**Finding a target maximum atomic spin moment among crystals of three elements**

Among 11 crystals of three elements, we look for a maximum atomic spin moment of 0.581 μB. A deviation of up to 0.100 μB is accepted. Candidates are calculated one by one with PBE, using CP2K 2026.2. The table lists the volume per atom for each candidate. These values come from earlier calculations.

```
candidate,structure,volume per atom (Å³)
AlCoCu2,P4mm,12.05
CrAgS2,R3m,18.51
Ca2Mn3O8,C2/m,11.93
K2ReI6,Fm-3m,42.89
CsCoCl3,P6_3/mmc,28.48
BaCrO3,cubic perovskite,12.48
Rb2MoCl6,Fm-3m,29.93
TiIrO3,R3c,10.94
CuClF,half-Heusler,15.00
VIr3O8,C2/m,10.65
Al2CoCu2,R3m,13.19
```

Earlier results for crystals of three elements give a useful rule. A larger volume per atom mostly comes with a larger maximum atomic spin moment. So the volume per atom guides the choice.

For VIr3O8, the first candidate, the maximum atomic spin moment is 0.000 μB. Since the result is too low, we choose a crystal with a larger volume per atom. This is CuClF, at 15.00 Å³. Its result is 0.555 μB. That matches the target. The search stops here.